We search 11 crystals that contain selenium for a minimum direct gap of 0.805 eV, within 0.080 eV, and calculate the minimum direct gap for one candidate at a time with LAK in VASP. Before these calculations, we relax the crystal structures with PBEsol. Before the search, we collect the known mean atomic mass of every candidate in a table.

```
candidate          mean atomic mass (u)
Mn2TeSe (P-6m2)                      79
Zn5SeS4 (R3m)                        53
MgCdSeS (Pmm2)                       62
Mg3Cd4Te6Se (Cm)                     98
ZrHf3Se8 (I-42m)                    105
Pb3TeSe2 (Immm)                     151
Pb6Te2Se3S (Pm)                     147
Mg6Cd2SeS7 (Cm)                      42
In5CuSe8 (P-42m)                     91
Mg3Zn3Se5S (P3m1)                    58
LaCuSeO (P4/nmm)                     74
```

Earlier results show a trend for crystals that contain selenium. When their mean atomic mass is higher, their minimum direct gap is mostly smaller, so I let this guide the choice.

We begin the search with Zn5SeS4. Its minimum direct gap comes out as 2.674 eV.

Since the last value is too high, the next candidate is Pb6Te2Se3S, with a higher mean atomic mass of 147 u. We obtain 0.982 eV.

Because the result is too high, we move to a higher mean atomic mass and choose Pb3TeSe2 (151 u). Its result is 0.834 eV.

The result falls within the tolerance, so this is the crystal the search is after.